This search looks for the share of Cl replaced by Br that gives Cs2SnCl6 (Fm-3m) a mean nearest-neighbour distance of 2.8622 Å. The tolerance is 0.0090 Å. Each run uses r2SCAN in VASP 6.6.1. Settings are fixed in advance. They are 0, 33.3, 66.7, 83.3 and 100 %, and runs are possible at these only.

The opening run uses 100 %. It yields 2.9087 Å.

No setting lies past the one used first. That first value was too high. The search can therefore move in one direction only. It moves to 83.3 %, which gives 2.8635 Å. The target is met. The search ends here, after two runs.